The question here is the biaxial strain in the (11-20) plane at which MgCN2 (R-3m) attains a mean nearest-neighbour distance of 1.4671 Å, within 0.0006 Å, and it is answered by calculations with PBEsol in VASP. Runs could be performed at -1.5, -1, -0.5 and 0 % and at no other settings.

A first calculation at −1.5 % gives 1.4595 Å.
The value so far was too low. Since stretching a crystal usually moves its atoms apart, the next run moved to −1 %, which gave 1.4633 Å.
A straight line through the last two runs reaches the target at about −0.50 %. The nearest available setting is −0.5 %, which gives 1.4671 Å.
That result is within the tolerance, and no further runs were needed.